PBEsol calculations with VASP locate the pressure giving Zn3Sb2 (Pn-3m) a density of 6.29 g/cm³ (tolerance 0.02 g/cm³). The accessible settings are restricted to 0, 1.5, 3 and 4.5 GPa.

A first calculation at 0 GPa yields 5.99 g/cm³.

The result so far is too low. Given that pressure raises the density, 3 GPa is run next and yields 6.30 g/cm³. This is within tolerance, and the search ends.